Aim: find the biaxial strain in the (0001) plane at which CuPtSn2 (P-3m1) has a volume per atom of 19.05 Å³, within 0.03 Å³, using PBEsol in VASP. We can run at -1.6, -0.8, 0, +0.8 and +1.6 % only.

The search starts at 0 %, which gives 19.22 Å³. The value so far is too high. Since stretching a crystal usually gives it more volume, the next run uses -1.6 %, which gives 18.91 Å³. A straight line through the last two runs reaches the target at about -0.88 %. The nearest available setting, -0.8 %, gives 19.06 Å³. This is within tolerance of the target, so the search ends.